### Determination of the strain along the line at right angles to a shortest lattice vector under uniaxial stress at which ZrSnS4 (single layer) attains a target band gap

It was to be determined at which strain along the line at right angles to a shortest lattice vector under uniaxial stress the band gap of ZrSnS4 (single layer) comes to 0.354 eV within 0.004 eV. Calculations were performed with GPAW at the PBE level. Calculations can be performed only at the following settings: -1, 0, +1 and +2 %.

At 0 %, a value of 0.321 eV was obtained in the first run. The first value lies below the target. To establish which way to proceed, a second run was carried out at +1 %. The result was 0.292 eV. A straight line through the last two runs reaches the target at about −1.1 %. The nearest available setting, −1 %, was used next and gave 0.355 eV. The search was concluded at −1 %, where 0.355 eV meets the target of 0.354 eV. Altogether, three runs were needed.